**A survey of crystals of space group P-3m1 for a chosen volume per atom**

Our goal is a volume per atom of 9.5 Å³, within 0.4 Å³, and the candidates are 11 crystals of space group P-3m1. Each is calculated separately with LDA using Quantum ESPRESSO 7.5. The mean atomic mass is already known for every candidate, and the table below lists it.

```
candidate   mean atomic mass (u)
MgPb2S3                     89.1
AlCo2Ge2                    58.0
Al3Ni2                      39.7
InAg2Au                    131.9
SiGe                        50.4
Co2RuSi6                    43.0
Ga5InN6                     45.6
RbFeMo2O8                   38.4
Sc2VN3                      30.5
Al2GaN3                     27.6
Ba2SrTi3O9                  43.3
```

In earlier results for crystals of space group P-3m1, a higher mean atomic mass has mostly been accompanied by a larger volume per atom. We use this trend to decide which of the candidates to examine.

1. For the first candidate, Al3Ni2, the volume per atom is found to be 13.1 Å³.
2. That result is too high, so a crystal with a lower mean atomic mass comes next: Al2GaN3, whose mean atomic mass is 27.6 u. It gives 8.5 Å³.
3. A linear estimate from the last two results places the target at a mean atomic mass of roughly 30.2 u. Among those left, Sc2VN3, with 30.5 u, is nearest, and its result is 9.8 Å³.

Because this result meets the target of 9.5 Å³ within the tolerance, this crystal is the one the search was after.